**Adjusting biaxial strain in the (001) plane to reach a target in-plane stress for BP (zinc blende)**

Which biaxial strain in the (001) plane gives BP (zinc blende) an in-plane stress of -5.605 GPa, within 1.000 GPa? Each run is a PBEsol calculation in VASP. The available settings are -3, -1.5, +1.5 and +3 %, and no runs can be made at other values.

Initial setting +3 % gives 10.512 GPa.
The last result is too high, and more stretching needs more tensile stress. The next run therefore uses -1.5 % and gives -6.151 GPa.
This is within the tolerance, so the search ends.